This section determines the pressure that brings the change in volume per atom of Al4GaInN6 (P3m1) to -3.98 % within 0.20 %. The calculations use PET-OMat-S in UPET. The calculations cover only the settings 2.5, 5, 7.5 and 10 GPa.

At 2.5 GPa, the starting point, the calculation yields -1.40 %. An extreme setting starts the search, and its result exceeds the target. This leaves candidates on one side only. Among them, 7.5 GPa comes next and gives -3.94 %. The value falls within the tolerance, which concludes the search.